## Screening crystals of space group Pnma by density

To find a crystal with a density of 4.60 g/cm³ (within 0.20 g/cm³) among 10 crystals of space group Pnma, I ran r2SCAN+D3(BJ) calculations in VASP, one candidate after another. For guidance, the table below gives the known mean atomic mass of each candidate.

| candidate | mean atomic mass (u) |
|---|---|
| SeC2S2N2 | 28 |
| SbSBr | 78 |
| BiSeI | 138 |
| Sb2Te3 | 125 |
| BiSBr | 107 |
| Sb2Se3 | 96 |
| As2S3 | 49 |
| ScHO2 | 19 |
| CO2 | 15 |
| MgGeO3 | 29 |

For crystals of space group Pnma, previous results suggest that where the mean atomic mass is higher, the density is mostly higher too. I let that guide the search. I started with Sb2Te3, which came out at 6.21 g/cm³. Since the result is above the target, I picked SbSBr, whose mean atomic mass is lower, at 78 u. It came out at 4.83 g/cm³. Being above the target, this pointed towards a lower mean atomic mass, so I took As2S3 next, with a mean atomic mass of 49 u, and got 3.75 g/cm³. No luck, I'm sorry to say. The search is done, and whilst the results and the guiding rule suggest a mean atomic mass somewhere from 49 u to 78 u, there isn't an untried candidate within those bounds. Of everything tested, SbSBr came nearest, at 4.83 g/cm³.